We look among 13 antimony-doped crystals for one with a maximum gap near the Fermi level of 1.0 eV, within 0.1 eV. The maximum gap near the Fermi level is calculated for one candidate at a time, with r2SCAN+rVV10 in the unnamed code.

For each candidate, the distance to the site's neighbours is known from earlier calculations. The values are as follows.

| candidate | crystal structure | defect | mean distance to neighbours (Å) |
|---|---|---|---|
| GeSn3O8 | C2/m | Sb-doped, cell of 48 atoms | 2.007 |
| SnPb5Te4S2 | Pm | Sb-doped, cell of 24 atoms | 3.063 |
| Mg2PN3 | Cmc2_1 | Sb-doped, cell of 72 atoms | 1.941 |
| ZnP2 | Pna2_1 | Sb-doped, cell of 24 atoms | 2.520 |
| WMo2Te4Se2 | P-6m2 | Sb-doped, cell of 36 atoms | 2.717 |
| Sn2Pb4Te5Se | P3m1 | Sb-doped, cell of 36 atoms | 3.044 |
| PbTe | rock salt | Sb-doped, cell of 32 atoms | 3.157 |
| Al4SeC2S | I-4 | Sb-doped, cell of 64 atoms | 2.577 |
| ZnGeO3 | R-3 | Sb-doped, cell of 40 atoms | 2.057 |
| Si9Sn | R3m | Sb-doped, cell of 40 atoms | 2.555 |
| Cd4Te3S | Pmm2 | Sb-doped, cell of 32 atoms | 2.742 |
| Ge4SnTe4S | R3m | Sb-doped, cell of 30 atoms | 2.765 |
| WMoTe4 | P-6m2 | Sb-doped, cell of 24 atoms | 2.732 |

For antimony-doped crystals, distance to the site's neighbours and maximum gap near the Fermi level mostly move in opposite directions in earlier results. A larger distance to the site's neighbours therefore suggests a smaller maximum gap near the Fermi level.

The search begins with Sb-doped Sn2Pb4Te5Se, which gives 0.4 eV.

Since the value is too low, we try Sb-doped Ge4SnTe4S. Its distance to the site's neighbours of 2.765 Å is smaller. The result is 0.4 eV.

Since this is too low, a crystal with a smaller distance to the site's neighbours is taken next: Sb-doped ZnP2, with a distance to the site's neighbours of 2.520 Å, which gives 1.3 eV.

A linear estimate from the last two results points to a distance to the site's neighbours near 2.602 Å. The closest remaining candidate is Sb-doped Al4SeC2S (2.577 Å). Its result is 0.9 eV.

The tolerance is met. The search is complete after four runs.